Data for crystals of three elements: locating a given band gap

A band gap of 2.0 eV, to within 0.2 eV, is sought among 11 crystals of three elements. Each candidate in turn is calculated with PBEsol0 in VASP 6.6.1. The geometries were taken from an earlier relaxation with PBE.

Each candidate is listed below together with its mean atomic mass, which is already known.

| candidate | mean atomic mass (u) |
|---|---|
| Cd4HgS5 (I-4m2) | 81.1 |
| ScGaO3 (R3c) | 32.5 |
| GeSn3O8 (I-42m) | 46.4 |
| ScInN2 (Cm) | 46.9 |
| ZrGeO4 (Cmmm) | 38.0 |
| HgCdTe2 (P-4m2) | 142.1 |
| SrZrO3 (cubic perovskite) | 45.4 |
| Si5SnC6 (R3) | 27.6 |
| Ga2SbAs (P-4m2) | 84.0 |
| Ta3NbO10 (Amm2) | 56.8 |
| TiSi4C5 (Imm2) | 22.0 |

Among crystals of three elements, a higher mean atomic mass has mostly gone with a smaller band gap in earlier results, and the choice of candidates is guided by this.

1. First, TiSi4C5 is calculated, giving a band gap of 2.8 eV.
2. Too high, so the search moves to a higher mean atomic mass. ZrGeO4, at 38.0 u, yields 3.6 eV.
3. The value for ZrGeO4 departs from the target, contrary to expectation from its mean atomic mass. Other factors play a part, and the search proceeds. Since the result exceeds the target, Cd4HgS5 is chosen next for its higher mean atomic mass of 81.1 u. Its value is 2.0 eV.

This crystal matches the target within the tolerance and is the one sought.